To identify, among 8 crystals of space group Pmn2_1 that contain sulfur, a crystal with a minimum direct gap of 1.23 eV to within 0.06 eV, HSE06@PBE calculations in GPAW 26.7.0 are carried out for one candidate after another. The geometries used here are those obtained from an earlier relaxation with rev-vdW-DF2.

The candidates, together with their mean atomic mass, already known, are set out below.

| candidate | mean atomic mass (u) |
|---|---|
| SnPbTeS | 121 |
| SiSnS2F2 | 41 |
| W2TeS3 | 99 |
| SrSiS2F2 | 36 |
| GePbSeS | 98 |
| GeSnSeS | 76 |
| Mo2TeS3 | 69 |
| Sn2SeS | 87 |

In earlier results for crystals of space group Pmn2_1 that contain sulfur, the mean atomic masses and minimum direct gaps have mostly moved in opposite directions, a higher mean atomic mass usually meaning a smaller minimum direct gap. The selection follows this pattern.

We begin with SiSnS2F2, which gives 2.55 eV.

The next candidate, Sn2SeS, has a higher mean atomic mass, namely 87 u, since the last result was too high. Its value is 1.19 eV.

The target of 1.23 eV is matched to within the tolerance, and the search among the crystals stops here.